**Which of the crystals that contain scandium has the wanted Young's modulus**

There are 9 crystals that contain scandium to choose from. We want one whose Young's modulus is 333 GPa, to within 5 GPa. The Young's modulus is calculated for each candidate in turn, with UPET 0.3.1 at the PET-MAD-S 1.6+D3(BJ) level. We already have volumes per atom for all candidates from earlier calculations. They are listed below.

```
candidate   structure  volume per atom (Å³)
YSc2InN4         R-3m                12.292
Y2ScInN4          R3m                13.143
Sc2InBiTe6         Pm                31.104
Sc3Al4InN8       R-3m                 9.775
ScAl2InN4        R-3m                 9.957
Y2Sc2InN5        C2/m                12.828
ScGaInN3         P3m1                10.922
LuScInN3         Imm2                12.245
Sc5AlIn2N8         P2                11.138
```

Among crystals that contain scandium, a larger volume per atom mostly goes with a lower Young's modulus. This comes from earlier results. It helps us pick the next candidate.

For ScGaInN3, the first candidate, we get 284 GPa. Too low. We move to a smaller volume per atom and try Sc3Al4InN8 (9.775 Å³). The result is 413 GPa. Above target. The next choice is ScAl2InN4, with a larger volume per atom of 9.957 Å³. Its result is 387 GPa. After three runs, the search ends without a match. The results point to a volume per atom between 9.957 Å³ and 10.922 Å³ for the wanted crystal. No candidate left to try has a volume per atom in that window. The nearest value came from ScGaInN3, with 284 GPa.